This search determined the number of layers at which the band gap of WS2 (R3m) equalled 1.056 eV within 0.050 eV, using PBE in FLEUR. Structural relaxation had been carried out earlier with a different method, PBE+D3(BJ). Calculations could be carried out only at 1, 2, 3 and 4 layers.

Starting at 3 layers, the calculation returned 1.138 eV.

Because the value was too high and the direction of change was not yet known, 1 layer was tried next, with a result of 1.925 eV.

The last step had gone the wrong way, so the next run was made on the other side, at 4 layers. It gave 1.023 eV.

This was within the tolerance, and the search ended.